A target density of 4.28 g/cm³ for Zn3CdS4 (P3m1), within 0.02 g/cm³, is approached by varying the biaxial strain in the (0001) plane, with each run computed using PBEsol in VASP. Only the settings -1.5, 0, +1.5 and +3 % were accessible to the calculations.

An initial run at +1.5 % yields 4.33 g/cm³.

The current value was too high. Given that stretching a crystal usually lowers its density, a run at +3 % was carried out, and 4.25 g/cm³ was found.

No setting meets the tolerance. The neighbouring settings +1.5 % and +3 % give results either side of the target of 4.28 g/cm³, but neither lies close enough. The nearer is +3 %, with 4.25 g/cm³, and a straight line between the two results reaches 4.28 g/cm³ at about +2.4 %.